# Pressure and the band gap of Rb2O (antifluorite)

The question addressed here is at which pressure the band gap of Rb2O (antifluorite) comes to 1.833 eV, allowing a deviation of 0.010 eV. Calculations with SCAN, run in VASP, are used to answer it. Calculations in this data set can be run only at 0, 0.5, 1, 1.5 and 2 GPa, and no intermediate settings are available.

At 0 GPa, the starting point, the calculation yields 1.783 eV. The search began at one end of the settings, where the result turned out too low. Only one direction was left open after that, and the following run, at 1 GPa, gave 1.889 eV. From a straight line through the previous two points, the target should lie at about 0.47 GPa. The run at 0.5 GPa, the closest setting available, returns 1.838 eV. This is within the tolerance of the target, so the search ended here after three runs.